Tuning the mean nearest-neighbour distance of Ta2O5 (Cmmm) by biaxial strain in the (001) plane

Using VASP with PBEsol, we search for the biaxial strain in the (001) plane giving Ta2O5 (Cmmm) a mean nearest-neighbour distance of 1.923 Å, within 0.001 Å. Runs can only be done at -1, -0.5, 0, +0.5 and +1 %.

Starting at +1 %, the calculation yields 1.949 Å. It is known that stretching a crystal usually moves its atoms apart. As the current value is too high, the search moves to 0 % and obtains 1.936 Å.

From a straight line through the two latest results, the target should lie near -1.00 %. The closest setting, -1 %, gives 1.923 Å. The target of 1.923 Å is thus met within the tolerance after three runs.

Below is every run from this study, in chronological order.

```json
[
  {"strain (%)": 1, "mean nearest-neighbour distance (Å)": 1.949},
  {"strain (%)": 0, "mean nearest-neighbour distance (Å)": 1.936},
  {"strain (%)": -1, "mean nearest-neighbour distance (Å)": 1.923}
]
```